This section describes a search among 14 crystals that contain titanium for a formation energy of -0.38 eV/atom, within a tolerance of 0.05 eV/atom. Each candidate was calculated in turn with PET-OMAD-S as implemented in UPET 0.3.1.

Below, the candidates are listed together with their volume per atom from earlier calculations.

```
candidate    structure  volume per atom (Å³)
Ti2Mo2CN         I-4m2                12.310
TiB               Cmcm                10.396
TiTaNbN3          Amm2                10.273
Ti4BeRu3         Im-3m                13.849
Hf2TiMoN4          R3m                10.495
TiNbGe4           Amm2                15.952
TiSi2N4             Cc                10.343
Ti2CuRu           P4mm                14.045
TiTaCN          P4/mmm                10.213
LiTiPt2        Heusler                14.012
Ti3Al6CuPt2       Imm2                14.822
TiInRh2        Heusler                15.248
TiCdAs2            R3m                24.065
TiPtSiGe        Pmn2_1                15.722
```

Earlier results for crystals that contain titanium show that those with a larger volume per atom mostly have a higher formation energy. We use this to guide the choice of candidates.

Starting with TiB, we obtain a formation energy of -0.89 eV/atom.

This is too low, so the next candidate should have a larger volume per atom. We chose Ti3Al6CuPt2, with a volume per atom of 14.822 Å³, which gives -0.60 eV/atom.

The result falls short of the target, which points to a crystal with a larger volume per atom. For TiPtSiGe, with 15.722 Å³, the value is -0.60 eV/atom.

Too low a value calls for a larger volume per atom. The next candidate is TiNbGe4, at 15.952 Å³, and it gives -0.41 eV/atom.

That matches the target of -0.38 eV/atom, so this is the crystal sought, found after four runs.